### Biaxial strain in the (0001) plane as a means of setting the mean nearest-neighbour distance of Ge2Bi2Te5 (P-3m1)

At which biaxial strain in the (0001) plane does the mean nearest-neighbour distance of Ge2Bi2Te5 (P-3m1) come to 3.019 Å, to within 0.001 Å? Calculations with rev-vdW-DF2 in Quantum ESPRESSO 7.5 are used to answer this. Calculations are available only at the following settings: -1.5, -1, -0.5 and 0 %.

At −1.5 %, the initial calculation yields 3.013 Å. So far the result is too low. It is known that stretching a crystal usually moves its atoms apart. The search therefore moves to −0.5 %, which yields 3.025 Å. A straight line through the last two runs reaches the target at about −1.00 %. The nearest available setting is −1 %, which gives 3.019 Å. This is close enough to the target of 3.019 Å to satisfy the tolerance. The search therefore ends, having required three runs.